Selecting the strain along [0001] under uniaxial stress for a given maximum zone-centre phonon frequency without LO shift in Cu (hcp)

The question considered here is which strain along [0001] under uniaxial stress brings the maximum zone-centre phonon frequency without LO shift of Cu (hcp) to 270 cm⁻¹, to within 2 cm⁻¹. It is answered by calculations in VASP with PBEsol. Runs were possible at -1.6, -0.8, 0, +0.8 and +1.6 % only, and the discussion below is confined to these settings.

The first calculation, at 0 %, gives 255 cm⁻¹. Because the value is too low and one run does not show which way to move, a second setting, +1.6 %, is tried. The result there is 240 cm⁻¹.

Drawing a straight line through the two most recent results, the target would be met at approximately -1.60 %. The calculation is therefore made at -1.6 %, the nearest available setting, and gives 271 cm⁻¹. The result agrees with the target of 270 cm⁻¹ to within the tolerance, so no further runs are required.